To find the pressure that brings the lattice parameter a of MnGa4FeO8 (F-43m) to 8.414 Å (within 0.006 Å), I ran a series of PBEsol calculations with VASP 6.6.1. The choice is limited to 0, 3, 6 and 9 GPa, so any answer has to be one of those.

The first run, at 3 GPa, gives 8.370 Å. At this point the result is too low. The physics helps here: pressure usually shortens the lattice parameters. So 0 GPa is the sensible next step, and it returns 8.414 Å. That meets the target within the tolerance, and the search ends here.